### Search among crystals that contain tantalum for a set linear thermal expansion coefficient at 300 K

Using UPET with PET-OMAD-S, candidates among 12 crystals that contain tantalum are calculated one by one until one has a linear thermal expansion coefficient at 300 K of 8.54 ×10⁻⁶/K, within 0.20 ×10⁻⁶/K.

Each candidate already has a calculated bulk modulus. These are:

| candidate | bulk modulus (GPa) |
|---|---|
| TaW2Mo (Pmmm) | 259.1 |
| TaFeSb (half-Heusler) | 160.9 |
| ZrTa2C3 (I4/mmm) | 275.1 |
| TaNb (CsCl type) | 159.7 |
| TaNbIr6 (Fm-3m) | 313.7 |
| TaMo3 (Fm-3m) | 241.6 |
| TiTa2B6 (R-3m) | 252.4 |
| TaMo2 (Fmmm) | 233.0 |
| TaRh3 (Cu3Au type) | 268.1 |
| TaPdSi (Pnma) | 203.2 |
| TiTaAl6 (Cmmm) | 113.0 |
| HfTaC2 (P-3m1) | 252.8 |

Among crystals that contain tantalum, a higher bulk modulus mostly goes with a smaller linear thermal expansion coefficient at 300 K, according to earlier results. The choice follows this. First candidate: HfTaC2, with a linear thermal expansion coefficient at 300 K of 5.76 ×10⁻⁶/K. The result is below target. Next comes TaFeSb, whose bulk modulus is lower at 160.9 GPa, and it gives 8.38 ×10⁻⁶/K. Match found. The search ends with this crystal.